Calculations with PBE in VASP, one candidate at a time, are used to find which of 12 crystals that contain silicon has a volume per atom of 17.824 Å³, within 0.600 Å³.

The table below lists the candidates with their mean atomic mass, which is already known.

| candidate | mean atomic mass (u) |
|---|---|
| MgAl2SiO6 (P-6m2) | 20.2 |
| MgZnSi (P-6m2) | 39.3 |
| TaSiAs (P4/nmm) | 94.7 |
| MgZn3Si4N8 (P1) | 27.8 |
| Si5Sn3 (Pmm2) | 62.1 |
| Ga2In3Co10Si (Pm) | 68.8 |
| Hf2Si3GeN8 (Pm) | 44.7 |
| PtSi4 (P4/nbm) | 61.5 |
| SiC (P6_3mc) | 20.0 |
| SiGe4Sn3 (Cm) | 84.3 |
| Cr2Ru3Si (P6_3/mmc) | 72.5 |
| HfWSi2 (P-6m2) | 104.6 |

We can be guided by a trend seen before in crystals that contain silicon: those with a higher mean atomic mass mostly have a larger volume per atom. A calculation for SiGe4Sn3 comes first and yields 27.840 Å³. We are above the target, so we move to MgZnSi, with a lower mean atomic mass of 39.3 u. Its result is 17.825 Å³. This is the crystal we were looking for, so the search ends after two runs.